### Screening crystals that contain ruthenium for a given volume per atom

Which of 9 crystals that contain ruthenium has a volume per atom of 11.9 Å³, within 0.3 Å³? We compute the volume per atom one candidate at a time with PBE+U in VASP.

Known values of the mean atomic mass for the candidates:

\begin{tabular}{lrr}
\hline
candidate & structure & mean atomic mass (u) \\
\hline
Co5RuO8 & Cm & 37.4 \\
Gd2InRu & P6\_3cm & 132.6 \\
Ca4MnRuO8 & P4/mmm & 31.7 \\
Gd3Ga8IrRu2 & Immm & 101.7 \\
EuRu4P2 & P4\_2/mnm & 88.3 \\
Gd2Ru2O7 & I4\_1/amd & 57.1 \\
Ca3MnRuO7 & I4mm & 32.4 \\
GdZn10Ru2 & Cmcm & 77.9 \\
Mn2RuO4 & Cmce & 39.3 \\
\hline
\end{tabular}

The choice is guided by earlier results for crystals that contain ruthenium: where the mean atomic mass is higher, the volume per atom is mostly larger.

We start with GdZn10Ru2, which gives 16.0 Å³. Since the value is too high, we pick Mn2RuO4 with its lower mean atomic mass (39.3 u) and obtain 11.7 Å³. That is within tolerance. This crystal is the one looked for, and the search ends.